For BiSBr (single layer), the aim is a maximum zone-centre phonon frequency without LO shift of 240.11 cm⁻¹, within 0.60 cm⁻¹, and the quantity to be varied is the biaxial strain in its plane. The calculations were carried out at the PBE level in CP2K. Calculations are, however, available only at -1.5, -0.75, 0, +0.75 and +1.5 %, so the answer must be drawn from these settings alone.

At −1.5 %, the calculation yields 243.54 cm⁻¹. 0 % is taken next, because the first run, made at the outermost setting, returned a value that was too high and so left only one direction open. The value at 0 % is 236.89 cm⁻¹. A linear estimate from the last two points places the target near −0.73 %, so the next run is at −0.75 %, the closest setting available. It gives 240.17 cm⁻¹. This falls within the tolerance, and the search concludes after three runs.